### A search among sheets that contain tin for a wanted value of effective hole mass

To find an effective hole mass of 0.34 mₑ, within 0.01 mₑ, among 10 sheets that contain tin, I ran PBEsol calculations in VASP for one candidate after another. From earlier calculations, the minimum direct gap is already available for all candidates:

| candidate | minimum direct gap (eV) |
|---|---|
| Hf2SnS6 | 1.53 |
| MgSn3O4 | 2.71 |
| Pt3SnSe8 | 1.23 |
| SnSe2 | 1.10 |
| GeSnBi4Se8 | 0.87 |
| GaSnSbS4 | 0.81 |
| GeSnPCl | 1.28 |
| Sn2Se3S | 0.87 |
| ZrHfSn2Se8 | 0.91 |
| YSnSbS4 | 0.98 |

As a guide, earlier results for sheets that contain tin suggest that a larger minimum direct gap usually goes with a larger effective hole mass, and candidates are chosen on that basis.

1. For the first candidate, MgSn3O4, the effective hole mass comes out as 8.55 mₑ.
2. Since the result is above the target, I chose a crystal with a smaller minimum direct gap, namely ZrHfSn2Se8 (0.91 eV), which gave 0.25 mₑ.
3. A linear estimate from the last two results points to a minimum direct gap near 0.93 eV. The closest remaining candidate is YSnSbS4, at 0.98 eV, which gives 0.30 mₑ.
4. Since the result is below the target, I chose a crystal with a larger minimum direct gap, namely SnSe2 (1.10 eV), which gave 0.34 mₑ.

This crystal is accordingly the one that was being looked for, and no further candidates need to be examined.